# Tuning the minimum direct gap of ZnS (wurtzite) by strain along [0001] under uniaxial stress

At what strain along [0001] under uniaxial stress would the minimum direct gap of ZnS (wurtzite) reach 2.03 eV, within 0.01 eV? Calculations with PBE in GPAW were used to find out. Only a fixed set of settings was available for the simulations: 0, +0.8, +1.6 and +2.4 %.

A first calculation at 0 % yielded 2.07 eV. The first run had used the setting at one end of the range, and its value came out too high. That left only settings on one side, so the next run used +1.6 %, which gave 1.98 eV. A linear estimate from the last two runs put the target near +0.71 %, so the run was made at +0.8 %, the closest setting available. It gave 2.03 eV. With that, the target of 2.03 eV was met, and the search stopped.